This search goes through 10 single layers looking for a work function of 4.851 eV, within 0.040 eV. We run PBE+D3(BJ) in the unnamed code on one candidate at a time. Here is the mean nearest-neighbour distance of every candidate, as found in earlier calculations.

| candidate | mean nearest-neighbour distance (Å) |
|---|---|
| NbSnS4 | 2.500 |
| CoNiO4 | 1.873 |
| TaGaTe4 | 2.795 |
| Zr4Te6SeS | 2.752 |
| VSnS4 | 2.415 |
| ZrHfTe2Se2 | 2.744 |
| TaSnS4 | 2.492 |
| ZrTiSe4 | 2.591 |
| TiCl3 | 2.415 |
| NbSeS | 2.513 |

For single layers, past results suggest that a smaller work function usually comes with a larger mean nearest-neighbour distance. We pick candidates with that in mind.

First up is NbSeS, with a work function of 5.768 eV. The result is above the target, so the next pick has a larger mean nearest-neighbour distance. That is TaGaTe4, with 2.795 Å, and it gives 4.766 eV. Going by a linear estimate from the last two results, the target lies at a mean nearest-neighbour distance of about 2.771 Å. The best match left is Zr4Te6SeS at 2.752 Å, giving 4.876 eV. That matches the target of 4.851 eV, so this crystal is our answer and the search is done.